Finding a crystal with a set formation energy among crystals that contain titanium

I searched 17 crystals that contain titanium for one with a formation energy of -2.130 eV/atom, allowing 0.100 eV/atom either way. The formation energy of each candidate came from a separate PBEsol calculation in Quantum ESPRESSO. What we did know from the start is the mean atomic mass of each crystal:

| candidate | structure | mean atomic mass (u) |
|---|---|---|
| TiMo2 | P2_1/m | 79.9 |
| BaCaTi2O6 | Amm2 | 36.9 |
| TiPdSi | half-Heusler | 60.8 |
| BaTiSnPbO6 | I-4 | 60.7 |
| TiCoCu2Se4 | I-42m | 68.7 |
| Ti3NbSi2Ge2 | Pmmm | 54.7 |
| Ti3Nb3Ga2 | Pmm2 | 70.2 |
| TiVGe2 | Pmmm | 61.0 |
| Ti2ZnNi | P4/mmm | 55.0 |
| TiTaW2 | P4/mmm | 149.1 |
| ZrTiSi4 | P-1 | 41.9 |
| CdTiO3 | cubic perovskite | 41.7 |
| ScTi6W | P-6m2 | 64.5 |
| ZrHf2TiO8 | I-42m | 52.0 |
| HfTi3O8 | P2/c | 37.5 |
| TiSi2O6 | C222 | 22.2 |
| HfTiN2O | Cm | 54.1 |

The choice is guided by earlier results for crystals that contain titanium: in those, a higher mean atomic mass mostly came with a higher formation energy.

I started with ZrTiSi4, which gives -0.683 eV/atom. Too high, so the next choice is a crystal whose mean atomic mass is lower. That is TiSi2O6, at 22.2 u, and it comes out at -2.916 eV/atom. From a linear estimate based on the last two results, a mean atomic mass of about 29.1 u is needed. Among the remaining crystals BaCaTi2O6, at 36.9 u, is nearest to that. It gives -3.219 eV/atom. The result for BaCaTi2O6 moved away from the target, against the rule of thumb, so the mean atomic mass is not all that counts. The search goes on. Since the value falls short, the next candidate is CdTiO3, whose mean atomic mass of 41.7 u is higher. The result is -2.151 eV/atom. That is close enough to -2.130 eV/atom, so the search stops with this crystal.